Setting the minimum direct gap of HfS2 (single layer) by way of the strain along the line at right angles to a shortest lattice vector under uniaxial stress

The aim is to find the strain along the line at right angles to a shortest lattice vector under uniaxial stress at which HfS2 (single layer) has a minimum direct gap of 1.75 eV, to within 0.01 eV. The runs use PBEsol in VASP 6.6.1. Keep in mind that runs are restricted to 0, +0.75, +1.5 and +3 %.

We start at +1.5 % and get 1.87 eV. That is too high. One run alone does not tell which way to go, so the next is at 0 %. It gives 1.99 eV. The linear estimate from the last two runs is about +3.00 %. The closest available setting is +3 %, and it gives 1.75 eV. This meets the target, and we stop.